Target: a maximum atomic spin moment of 2.42 μB (tolerance 0.01 μB) for Mn3MoO8 (P2/m), adjusted through the biaxial strain in the (001) plane. Method: PBE, Quantum ESPRESSO 7.5. Calculations are available only at -2, -1, 0, +1 and +2 %.

At 0 %, the first calculation yields 2.33 μB. The result lies below the target. A second run at -2 %, needed to establish the direction, gives 2.22 μB. A linear estimate based on the last two runs gives about +1.6 %. Of the available settings, +2 % is closest. It yields 2.42 μB. This is within the tolerance, and the search ends after three runs.